### Selecting among crystals that contain silver by formation energy

Which of 13 crystals that contain silver has a formation energy of -0.66 eV/atom, within 0.10 eV/atom? The formation energy is determined for one candidate at a time with UPET using PET-MAD-S 1.6+D3(BJ). For each of the candidates, the volume per atom has already been calculated in earlier work, and these values are collected in the table below.

```
candidate,volume per atom (Å³)
Li4AgF5 (C2/m),9.489
LuAgPF (R3m),16.215
ScAg2AsS4 (P2/m),18.966
GaCd2AgS4 (I-42m),23.022
AgBiCl4 (C2/m),27.240
KAl2AgF8 (Cmmm),12.343
MgAg2SnTe4 (Ama2),32.995
InAgS2 (Pna2_1),24.215
CaAg2H2Cl2 (P4/mmm),20.968
Ga2CuAgTe3Se (Pc),27.246
CuAgF4 (P2_1/c),12.511
CuAgBrCl (P3m1),23.788
YAgS2 (P3m1),22.977
```

Earlier results for crystals that contain silver point to a common trend: where the volume per atom is larger, the formation energy is mostly higher as well. This relation guided the choice of candidates. Calculated first, LuAgPF has a formation energy of -1.74 eV/atom. As the result falls short of the target, the search turns to a crystal with a larger volume per atom, namely InAgS2 (24.215 Å³), and obtains -0.62 eV/atom. This crystal is therefore the one that was sought, and the search ended there.